A search among crystals of 5 elements for a prescribed formation energy

From a pool of 14 crystals of 5 elements, one candidate at a time is calculated with PBE in Quantum ESPRESSO 7.5, with the goal of finding a formation energy of −2.118 eV/atom to within 0.090 eV/atom. The table below lists the previously known mean atomic mass of each candidate.

```
candidate      structure  mean atomic mass (u)
Zn2Al2GaInO8        C2/m                 35.52
Zn2Hg2Te2SeS          Pm                112.27
ScInSiGeO7            P1                 33.86
Al4GaIn3As2P6         Cm                 53.61
Na2InAgH4O4        I-42m                 28.06
Sr4ZrHfTi2O12     I4/mmm                 45.40
Mg2Zn2TeSe2S        Fmm2                 62.12
Y2AlGa2InN6           P1                 45.26
AlGaInBN4             Pm                 34.80
Al3GaIn2P5N         P31m                 45.77
HfTa2NbCo6Ge2       P3m1                 94.35
AlGa5In2As6N2         Cm                 67.67
Al3In3Sb2AsP3       P31m                 69.73
RbHg2BO3F2           R32                 64.83
```

In the case of crystals of 5 elements, earlier work shows that a higher mean atomic mass is largely associated with a higher formation energy, and the search is steered accordingly.

For the first candidate, Mg2Zn2TeSe2S, the calculated formation energy is −0.905 eV/atom. As this exceeds the target, a crystal with a lower mean atomic mass is chosen next: ScInSiGeO7, with 33.86 u, which gives −2.378 eV/atom. Joining the two most recent results with a straight line indicates a mean atomic mass of roughly 38.85 u. Zn2Al2GaInO8, at 35.52 u, is the closest remaining choice and returns −2.068 eV/atom. Zn2Al2GaInO8 meets the target with −2.068 eV/atom, after three runs.